Finding the strain along [0001] under uniaxial stress that gives FeTe (NiAs type) the wanted volume per atom

At which strain along [0001] under uniaxial stress does the volume per atom of FeTe (NiAs type) reach 17.369 Å³, within 0.007 Å³? We answer this with calculations using PBEsol in VASP 6.6.1. One practical point before we go on: calculations can be done only at -1, -0.5, +0.5 and +1 %.

Our first run is at +1 %. It gives 17.386 Å³.

The current result is too high. We can use what we know, namely that stretching a crystal usually gives it more volume, to pick +0.5 % as the next setting. It gives 17.353 Å³. Between +0.5 % and +1 % there are no other settings to try, and the target of 17.369 Å³ falls between their results. Neither result is within the tolerance, though. The best we have is +0.5 %, at 17.353 Å³. A straight-line estimate puts the target at about +0.74 %.